**Matching a desired effective hole mass among crystals of space group C2/m that contain oxygen**

One of 12 crystals of space group C2/m that contain oxygen is wanted with an effective hole mass of 0.70 mₑ, within 0.07 mₑ. Candidates are calculated one at a time with PBEsol, using Quantum ESPRESSO. Previous calculations supply the starting point here, namely the band gap of each candidate:

| candidate | band gap (eV) |
|---|---|
| LaScO3 | 2.96 |
| ZrHf2TiO8 | 2.54 |
| LiCo2AuO4 | 0.31 |
| Al2AgAuO4 | 1.02 |
| HfSi3O8 | 3.43 |
| Rb2MoO4 | 4.42 |
| SiSn3O8 | 1.37 |
| KTlO | 1.10 |
| HfTi3O8 | 1.96 |
| Zr2TiSiO8 | 1.52 |
| Hf3SiO8 | 2.81 |
| MgZn2CdSi2O8 | 2.23 |

Among crystals of space group C2/m that contain oxygen, the band gap and the effective hole mass tend to rise together in earlier results, so a larger band gap points to a larger effective hole mass. This helps decide where to look.

1. First in line is Hf3SiO8, with a calculated effective hole mass of 2.39 mₑ.
2. Since the value is above the target, the search moves to a crystal with a smaller band gap, namely LiCo2AuO4 (0.31 eV), which gives 0.69 mₑ.

That is within the tolerance, so this crystal is the one the search was looking for, found after two runs.